I wanted one of 10 crystals that contain indium with a band gap of 0.5 eV, within 0.1 eV. The candidates were calculated one by one with WC in PySCF. Before these calculations, the structures had been relaxed with PBEsol, which is another method.

These are the candidates, along with their mean atomic mass, which is already known:

| candidate | mean atomic mass (u) |
|---|---|
| InAs (zinc blende) | 95 |
| VIn2PO8 (Amm2) | 37 |
| GaInN2 (P-4m2) | 53 |
| InN (zinc blende) | 64 |
| InAlSb2 (P-4m2) | 96 |
| GaInSe2 (Pmn2_1) | 86 |
| Cs2InAgBr6 (Fm-3m) | 97 |
| Cs2InAgCl6 (Fm-3m) | 70 |
| Al5InAs6 (Cm) | 58 |
| InSe (I4/mcm) | 97 |

Looking at earlier results for crystals that contain indium, those with a higher mean atomic mass tend to have a smaller band gap. I used that to pick candidates.

The first calculation is for Al5InAs6. It gives 1.4 eV. Since the result is above the target, I picked a crystal with a higher mean atomic mass, GaInSe2 with 86 u, and got 0.6 eV. It's within the tolerance, so this is the one. Total: two runs.